# Locating a specified formation energy among crystals of space group Amm2 that contain sulfur

The task is to find which of 10 crystals of space group Amm2 that contain sulfur has a formation energy of -0.3427 eV/atom, within 0.0700 eV/atom. The formation energy is calculated for one candidate at a time with LDA in VASP 6.6.1. Earlier calculations give the volume per atom of each candidate, listed below.

| candidate | volume per atom (Å³) |
|---|---|
| In2TeS | 26.645 |
| KNa5S6 | 22.007 |
| Na5LiS6 | 19.915 |
| RbNa5S6 | 22.718 |
| CsNa5S6 | 23.602 |
| Zn4TeSe2S | 22.227 |
| LiYS2O8 | 11.190 |
| YAgS2O8 | 11.983 |
| Hg4TeSe2S | 28.636 |
| YCuS2O8 | 12.488 |

The choice of candidate follows a trend from earlier results for crystals of space group Amm2 that contain sulfur: where the volume per atom is larger, the formation energy is mostly higher as well. Calculation of YCuS2O8 comes first and gives -2.0654 eV/atom. Since the value is below the target, a crystal with a larger volume per atom is chosen next. This is In2TeS, at 26.645 Å³, and it gives -0.3479 eV/atom. This crystal meets the target of -0.3427 eV/atom, found after two runs.